This entry follows a search through 15 crystals that contain nitrogen for an effective hole mass of 0.327 mₑ, within 0.050 mₑ. Each candidate is calculated in turn with r2SCAN+rVV10, using VASP. The crystal structures were relaxed with PBEsol before these calculations. Earlier calculations give the band gap of each candidate, listed below.

| candidate | band gap (eV) |
|---|---|
| YAlN2 (R-3m) | 1.1 |
| ScGaN2 (P3m1) | 1.3 |
| ScAlGaN3 (Imm2) | 2.1 |
| Si2GeN4 (R3m) | 3.1 |
| ScAlN2 (R-3m) | 1.2 |
| YScAl2N4 (Pmm2) | 1.2 |
| Mg2SiGeN4 (P2_1) | 4.0 |
| Sc2AlGa2N5 (R3m) | 1.1 |
| ScBN2 (Pmn2_1) | 1.1 |
| Hf3Si3N8 (R3) | 3.2 |
| YGaN2 (R-3m) | 2.0 |
| AlGa5N6 (P3m1) | 2.6 |
| Y2Sc5N7 (C2/m) | 0.3 |
| SiGe5N8 (R-3m) | 2.7 |
| B4PN3 (Cm) | 1.5 |

For crystals that contain nitrogen, earlier results point to a rule: a larger band gap usually means a larger effective hole mass. That guides the choice of candidates.

A first calculation for ScAlN2 gives an effective hole mass of 0.488 mₑ. Since that is too high, we pick YAlN2, whose band gap is smaller at 1.1 eV. Its result is 0.470 mₑ. The result is above the target, so the next candidate should have a smaller band gap. Y2Sc5N7, with 0.3 eV, comes out at 0.355 mₑ. So this is the crystal we were looking for.